We look for a crystal with a bulk modulus of 75.79 GPa, give or take 0.90 GPa, among 8 crystals of space group P31m. The calculations use Stillinger-Weber in LAMMPS 22 Jul 2025 and are done for one candidate at a time.

For each candidate, the volume per atom is available from earlier calculations, as listed here.

| candidate | volume per atom (Å³) |
|---|---|
| Zn6Cd6Te2SeS9 | 23.90 |
| CdHg5S6 | 25.08 |
| CdHg5Te6 | 33.75 |
| Zn2Cd2TeSe2S | 25.78 |
| Zn3CdHg2Te3Se3 | 27.74 |
| Hg3SeS2 | 26.08 |
| CdHg5Se6 | 28.07 |
| ZnHg5Te6 | 32.76 |

For crystals of space group P31m, earlier results suggest that the bulk modulus tends to be lower when the volume per atom is larger. We let this guide the search.

For the first candidate, CdHg5Te6, we obtain a bulk modulus of 42.36 GPa. Too low. We therefore choose CdHg5S6, whose volume per atom is smaller (25.08 Å³), and find 67.20 GPa. Since the value is too low, we look for a smaller volume per atom. Zn6Cd6Te2SeS9, at 23.90 Å³, gives 76.00 GPa. That matches the target of 75.79 GPa, and the search is complete.